Our goal here: a density of 22.00 g/cm³ for Ir (fcc), within 0.04 g/cm³, by choosing the right biaxial strain in the (111) plane. All runs are done with PBE in Quantum ESPRESSO 7.5. Runs can only be done at the following settings: -0.75, 0, +0.75 and +1.5 %.

Our starting point is +0.75 %, with a result of 21.78 g/cm³.

The result so far is too low. Since stretching a crystal usually lowers its density, the next run uses 0 %, which gives 22.02 g/cm³.

That falls within the tolerance, so the search is finished.